Among 13 crystals of space group P2/m that contain oxygen, which reaches a volume per atom of 10.731 Å³ to within 0.090 Å³? Calculations with MACE 0.3.16 at the MACE-MPA-0 level, one crystal at a time, decide it. The known mean atomic mass of each candidate:

<table>
<tr><th>candidate</th><th>mean atomic mass (u)</th></tr>
<tr><td>ZrGe3O8</td><td>36</td></tr>
<tr><td>Ca5CdO6</td><td>34</td></tr>
<tr><td>SrLi8CdB4O12</td><td>19</td></tr>
<tr><td>HfCd4SiO8</td><td>56</td></tr>
<tr><td>ZrHfNb2O8</td><td>49</td></tr>
<tr><td>Ti3VO8</td><td>27</td></tr>
<tr><td>Co2PdPtO4</td><td>60</td></tr>
<tr><td>Mg4SiSnO8</td><td>27</td></tr>
<tr><td>Hf3TiO8</td><td>59</td></tr>
<tr><td>Ti3NbO8</td><td>30</td></tr>
<tr><td>Zn2GaAgO4</td><td>47</td></tr>
<tr><td>Ti3TaO8</td><td>38</td></tr>
<tr><td>ZrHf3O8</td><td>63</td></tr>
</table>

Earlier results for crystals of space group P2/m that contain oxygen show that those with a higher mean atomic mass mostly have a larger volume per atom, which guides the choice.

1. The first candidate is Zn2GaAgO4, with a volume per atom of 11.810 Å³.
2. Too high. Next is Ca5CdO6, with the lower mean atomic mass of 34 u, giving 13.999 Å³.
3. The result for Ca5CdO6 moved away from the target, against the rule of thumb, so the mean atomic mass is not all that counts. The search continues. Since the value is too high, we pick SrLi8CdB4O12 with its lower mean atomic mass (19 u) and obtain 10.704 Å³.

That matches 10.731 Å³ within tolerance, and this crystal is the one looked for, found after three runs.